BaSrO2 (R-3m) and biaxial strain in the (11-20) plane: a step-by-step search for a wanted mean nearest-neighbour distance

Suppose we want the mean nearest-neighbour distance of BaSrO2 (R-3m) to be 2.5737 Å, within 0.0050 Å. At which biaxial strain in the (11-20) plane does this happen? We find out through calculations with PET-OMat-S, run in UPET. Only -3.6, -2.4, -1.2 and 0 % are available as settings for the runs, and any answer must be chosen from among them.

The first run is made at -1.2 % and gives a value of 2.6418 Å. Since the result so far is too high and since stretching a crystal usually moves its atoms apart, the sensible next step is -2.4 %. Running it gives 2.6071 Å. A straight line through the last two runs reaches the target at about -3.6 %. The nearest setting available is -3.6 %, and it gives 2.5731 Å. This is close enough to 2.5737 Å to count as a match, so no further runs are needed. In total we made three runs.